## Search over biaxial strain in its plane for a specified electron affinity of BiSbTe3 (single layer)

The task is to find the biaxial strain in its plane at which the electron affinity of BiSbTe3 (single layer) reaches 4.30 eV, to within 0.02 eV. Calculations with PBEsol in VASP are used to answer it. Only the settings -1, -0.5, 0, +0.5 and +1 % are available for calculation.

The initial run was made at 0 % and gave 4.38 eV. This is too high, and a single run does not show which way to go, so a second run was made at +0.5 %. It gives 4.46 eV. The last two runs, joined by a straight line, point to about -0.50 %. The run at -0.5 %, the nearest available, gives 4.30 eV. That is within tolerance. The required setting is -0.5 %, giving 4.30 eV against a target of 4.30 eV, found in three runs.